The question is at which biaxial strain in the (001) plane the density of SiO2 (rutile) comes to 4.08 g/cm³, within 0.01 g/cm³. The runs use PBEsol in VASP. Runs are possible only at 0, +0.8, +1.6 and +2.4 %.

Start at 0 %. The run gives 4.23 g/cm³. Result so far: too high. From physics, stretching a crystal usually lowers its density. The search therefore continues with +1.6 %, which gives 4.13 g/cm³. Drawing a straight line through the last two results points to about +2.40 %. The next run is at +2.4 %, the nearest possible. It gives 4.08 g/cm³. The setting +2.4 % gives 4.08 g/cm³, which meets the target. The search used three runs.